### PbClF (P4/nmm): setting the effective hole mass by pressure

For PbClF (P4/nmm), we search for the pressure that gives an effective hole mass of 0.89 mₑ, with a tolerance of 0.01 mₑ. The calculations use GLLB-SC in GPAW 26.7.0. All structures used here were first relaxed with PBEsol. The available settings are 0, 2, 4 and 6 GPa. Nothing in between can be computed.

Our starting point is 6 GPa, with a result of 0.84 mₑ. The first run, at the outermost setting, gave a value that is too low. With that, the search can only move in one direction. Next comes 4 GPa, with a result of 0.87 mₑ.

Fitting a straight line to the last two points gives about 2.7 GPa. The closest setting we can use is 2 GPa, with a result of 0.92 mₑ. The search ends without a match. The results for 2 GPa and 4 GPa, which sit next to each other, bracket the target of 0.89 mₑ, yet both miss it by more than the tolerance. 4 GPa is closer, at 0.87 mₑ, and a linear estimate puts the target at about 3.2 GPa.